For In2SeS (R3m), the share of Se replaced by Te is varied until the maximum zone-centre vibration frequency equals 292 cm⁻¹ within 1 cm⁻¹. Each run uses PET-MAD-S 1.6+D3(BJ) in UPET. Runs are possible only at the following settings: 0, 33.3, 66.7 and 100 %.

Starting point: 33.3 %, with a result of 283 cm⁻¹. Since the value is too low and its dependence on the setting is not yet known, a second run is made at 0 %. It gives 292 cm⁻¹. The value is within the tolerance. The search ends.